Our target is a maximum atomic spin moment of 0.720 μB, with a tolerance of 0.100 μB. The candidates are 13 crystals that contain palladium. We compute their maximum atomic spin moments one by one with WC in FLEUR MaX-R8.1. The crystal structures were relaxed beforehand with PBE.

The table lists the density of states near the Fermi level of each candidate. These values come from earlier calculations.

| candidate | DOS within 0.2 eV of the Fermi level (states/eV per atom) |
|---|---|
| Ni7Pd (Fm-3m) | 1.677 |
| Ni4PdPt (R-3m) | 1.756 |
| Co2NiPdPt2 (C2/m) | 1.100 |
| Fe2Co3Ni2Pd (Pmm2) | 0.787 |
| CoPd (R-3m) | 1.171 |
| Fe2Pd3Pt2 (I4/mmm) | 1.353 |
| CoNiPdPt (P4mm) | 1.175 |
| Ni2PdPt (Pmmm) | 1.544 |
| MnFePdPt (Pmmm) | 1.057 |
| MnCoPd2 (Pmmm) | 0.842 |
| FePd (CsCl type) | 1.472 |
| MnFe2Pd3 (P4/mmm) | 0.729 |
| MnPd3 (I4/mmm) | 0.896 |

For crystals that contain palladium, earlier results link the density of states near the Fermi level to the maximum atomic spin moment. A higher density of states near the Fermi level mostly comes with a smaller maximum atomic spin moment. The search follows this trend.

Step 1: calculate CoPd. The result is 1.962 μB. This is too high. So we choose a crystal with a higher density of states near the Fermi level: Ni2PdPt, with 1.544 states/eV per atom. It gives 0.778 μB. This is within the tolerance. So this crystal is the one we were looking for.